### Finding the strain along [001] under uniaxial stress that gives Ba3ZrSn2O9 (P4/mmm) a chosen volume per atom

For Ba3ZrSn2O9 (P4/mmm), the volume per atom is to reach 14.675 Å³, within 0.006 Å³. The strain along [001] under uniaxial stress needed for this is found with PET-OMat-S+D3(BJ) calculations in UPET. Runs are available only at -0.5, 0, +0.5 and +1 %.

The search starts at +0.5 %. This gives 14.638 Å³. So far the value is too low. It is known that stretching a crystal usually gives it more volume. The search therefore moves to +1 %, which gives 14.679 Å³. That is within the tolerance, so no further run is needed.